Here the task is to tune the strain along [0001] under uniaxial stress until the birefringence of SiC (P6_3mc) is 0.084, within 0.003. The runs are done with r2SCAN in the unnamed code. You can only run the calculation at the following settings: 0, +1, +2 and +3 %.

The calculation at 0 % comes out at 0.050. Our first run sat at the end of the range of settings, and its value came out too low. Only settings on one side remain, so we try +2 % next, which gives 0.082. This meets the target: at +2 % the result is 0.082, after two runs in total.